### Finding the strain along [010] under uniaxial stress that gives CoWP (Pnma) the wanted transverse strain

We seek the strain along [010] under uniaxial stress at which CoWP (Pnma) attains a transverse strain of −0.144 % to within 0.030 %, determining it through r2SCAN calculations in VASP. Because runs can be performed only at -1, -0.5, +0.5 and +1 %, the discussion that follows is confined to these settings.

The first run, at −1 %, gives 0.331 %. The result so far was too high, and since a crystal that is stretched in one direction usually shrinks across it, the next run used +0.5 %, which gave −0.154 %. As this result falls within the tolerance around the target of −0.144 %, the search stopped at this point.